Calculations with PBE+D3(BJ) in GPAW are made for one candidate at a time to find which of 12 crystals of space group Pm has a maximum zone-centre phonon frequency without LO shift of 347.42 cm⁻¹ to within 6.00 cm⁻¹.

Starting point: volume per atom per candidate, from earlier calculations.

| candidate | volume per atom (Å³) |
|---|---|
| TaReS4 | 17.58 |
| MoTeSe | 22.19 |
| ScNbP2I2 | 26.83 |
| Ga2In2TeSe3 | 28.10 |
| Mo4TeSe7 | 20.23 |
| TaGaAs2Br2 | 22.93 |
| ZrHf3Se2S6 | 22.34 |
| TaInSe2S2 | 23.31 |
| NbGaSe2S2 | 21.54 |
| GeSnSe2S2 | 22.33 |
| ZrHfSe2S2 | 23.11 |
| ScNbP2Cl2 | 18.05 |

Guiding rule, from earlier results for crystals of space group Pm: the volume per atom and the maximum zone-centre phonon frequency without LO shift mostly move in opposite directions, so a larger volume per atom points to a lower maximum zone-centre phonon frequency without LO shift. The first candidate is ScNbP2Cl2. Its maximum zone-centre phonon frequency without LO shift comes out as 403.97 cm⁻¹. The value exceeds the target. Next is NbGaSe2S2, which has a larger volume per atom (21.54 Å³). Result: 348.00 cm⁻¹. That matches the target of 347.42 cm⁻¹, so this crystal is the one sought. The search is complete after two runs.